Searching crystals that contain tellurium for a target volume per atom

Among 16 crystals that contain tellurium, we looked for a volume per atom of 33.210 Å³, within 0.700 Å³. The volume per atom was computed with CHGNet 0.3.0+D3(BJ) in the chgnet package for one candidate at a time.

The table lists the mean atomic mass of each candidate, which was already known.

\begin{tabular}{lr}
\hline
candidate & mean atomic mass (u) \\
\hline
HgTe (zinc blende) & 164.09 \\
Cd4TeS3 (P-43m) & 84.18 \\
W2TeS3 (Pmc2\_1) & 98.58 \\
ZnTe (P6\_3mc) & 96.49 \\
Mo2TeS3 (Cm) & 69.28 \\
Cd2TeSe (P-4m2) & 107.85 \\
Sb2Te3 (R-3m) & 125.26 \\
Y2TeO2 (I4/mmm) & 67.48 \\
Bi2TeI (R-3m) & 168.12 \\
ZnCoTe2 (P-4m2) & 94.88 \\
CdCu2SnTe4 (I-42m) & 108.58 \\
ZrHfTeSeS2 (Pm) & 90.07 \\
Sb2Te2Se (R-3m) & 115.54 \\
WTeSe (P6\_3mc) & 130.14 \\
BiSbTe3 (R3m) & 142.71 \\
Bi2Te3 (R-3m) & 160.15 \\
\hline
\end{tabular}

Earlier results for crystals that contain tellurium show that those with a higher mean atomic mass mostly have a larger volume per atom. We used this to guide the choice.

We began with Cd4TeS3, which gives 27.489 Å³.

The result falls short of the target. Sb2Te2Se, with its higher mean atomic mass of 115.54 u, gives 29.749 Å³.

A linear estimate places the target near a mean atomic mass of 163.57 u. The closest remaining candidate is HgTe, with 164.09 u, which gives 35.085 Å³.

A straight line through the last two results points to a mean atomic mass near 147.03 u. The nearest candidate left is BiSbTe3 (142.71 u), and it gives 32.486 Å³.

A straight line through the last two results puts the target at a mean atomic mass of about 148.67 u. Of the remaining candidates, Bi2Te3 comes nearest (160.15 u). It gives 33.515 Å³.

The result is within the tolerance, so the search ends with this crystal after five runs.